Which strain along [111] under uniaxial stress yields a volume per atom of 27.78 Å³ (within 0.02 Å³) for CdSe (zinc blende)? We answer with Stillinger-Weber calculations in LAMMPS. Only 0, +0.75, +1.5 and +2.25 % are available as settings for the runs.

At 0 %, the first calculation yields 27.68 Å³.

The current result is too low. We use the fact that stretching a crystal usually gives it more volume and choose +1.5 % as the next setting. This run gives 27.91 Å³.

A linear estimate puts the target at about +0.65 %. The closest available setting is +0.75 %, which yields 27.79 Å³.

The result meets the target 27.78 Å³ within the tolerance, and we stop here after three runs.